**Exercise: choosing among films with (11-20) faces by surface energy**

Problem: 13 films with (11-20) faces are candidates for a surface energy of 2.233 J/m², within 0.060 J/m². We calculate them one by one with PET-OMat-S in UPET 0.3.1. Start from mean nearest-neighbour distance, known for each candidate from earlier calculations.

\begin{tabular}{lrrr}
\hline
candidate & crystal structure & film & mean nearest-neighbour distance (Å) \\
\hline
GaIn2SbAs2(11-20) & P3m1 & 6.5 Å & 2.625 \\
SrPtAs(11-20) & P6\_3/mmc & 6.4 Å & 2.684 \\
Al3SbAs2(11-20) & P3m1 & 10.3 Å & 2.502 \\
InN(11-20) & wurtzite & 7.2 Å & 2.124 \\
ZnSiP2(11-20) & P3m1 & 7.6 Å & 2.241 \\
NaCuAs(11-20) & P6\_3/mmc & 8.1 Å & 2.522 \\
ScBC(11-20) & P6\_3/mmc & 8.7 Å & 1.904 \\
TiNiSi4(11-20) & R-3m & 5.5 Å & 2.352 \\
ZrMoN2(11-20) & P-6m2 & 5.9 Å & 2.085 \\
BaZrPI(11-20) & R3m & 4.1 Å & 2.772 \\
ScGaInN3(11-20) & P3m1 & 6.3 Å & 2.037 \\
Cs2PtC2(11-20) & P-3m1 & 11.5 Å & 2.176 \\
BN(11-20) & wurtzite & 11.5 Å & 1.522 \\
\hline
\end{tabular}

For films with (11-20) faces, earlier results show that those with a larger mean nearest-neighbour distance mostly have a lower surface energy, so the choice follows mean nearest-neighbour distance. First, ZrMoN2(11-20). Its surface energy comes out as 1.801 J/m². This is too low, so a crystal with a smaller mean nearest-neighbour distance comes next: ScBC(11-20), with a mean nearest-neighbour distance of 1.904 Å. It gives 1.932 J/m². Too low, so the next pick has a smaller mean nearest-neighbour distance: BN(11-20), 1.522 Å, giving 2.264 J/m². This is the one looked for. It agrees with 2.233 J/m² within the tolerance.